Calculations with PBEsol in CP2K 2026.2 serve to find the biaxial strain in the (11-20) plane that brings the band gap of LiAlO2 (R-3m) to 6.08 eV, to within 0.01 eV. Calculations are available only at -0.5, 0, +0.5 and +1 %, so the answer must be chosen from these settings.

At 0 %, the starting point, the result is 6.16 eV. The value is above the target. As a single point gives no direction, the next run is at +1 %, which yields 6.00 eV. From a linear estimate based on the last two runs, the target should lie near +0.50 %. The run at +0.5 %, the nearest available setting, gives 6.08 eV. This agrees with the target of 6.08 eV within the tolerance, so the search ends after three runs.